A search among crystals that contain gallium for a given band gap

Which of 10 crystals that contain gallium has a band gap of 0.347 eV, within 0.040 eV? The band gap is calculated with RPBE in GPAW, one candidate at a time. The crystal structures had been relaxed beforehand with PBE.

Known values of mean atomic mass for all candidates are given below.

| candidate | structure | mean atomic mass (u) |
|---|---|---|
| GaInN2 | R3m | 53.1 |
| GaInO3 | R3c | 46.5 |
| Ga6As4PN | Cm | 63.6 |
| ScGa2InN4 | Pmmm | 44.4 |
| Ga3InN4 | Pm | 47.5 |
| AlGaCd3SnO8 | Cm | 48.6 |
| Ga3In4BN8 | Pm | 49.5 |
| Ga5In3N8 | P3m1 | 50.3 |
| Ga2SbAs | P-4m2 | 84.0 |
| TaGaGeC | R3m | 83.8 |

The choice of candidates follows a trend seen in earlier results for crystals that contain gallium, where a higher mean atomic mass mostly goes with a smaller band gap.

Candidate 1 is Ga5In3N8, and the result is 0.270 eV.

Since the value falls short of the target, a crystal with a lower mean atomic mass is chosen next. This is AlGaCd3SnO8, at 48.6 u, which gives 0.735 eV.

The result is too high. The next candidate, Ga3In4BN8, has a higher mean atomic mass (49.5 u) and gives 0.360 eV.

This lies inside the tolerance, which identifies this crystal as the one sought.